The question is which strain along [001] under uniaxial stress gives LaScO3 (Pnma) a band gap of 3.990 eV, to within 0.010 eV, and it is answered by PBEsol calculations in VASP. Here the available settings are -1.5, 0, +1.5 and +3 %, and results exist for no others.

The first run, at 0 %, gives 3.935 eV. This is too low, and with a single run it is not clear which way to go, so a second run is made at +1.5 %. It gives 3.865 eV. Taking the last two runs as points on a straight line puts the target at roughly −1.2 %. Running at −1.5 %, as near to that as the settings allow, gives 3.987 eV. The result agrees with 3.990 eV to within the tolerance, and no further runs are needed.

The following table gathers the runs from the steps above, kept in the sequence in which they were made.

| strain (%) | band gap (eV) |
|---|---|
| 0 | 3.935 |
| 1.5 | 3.865 |
| −1.5 | 3.987 |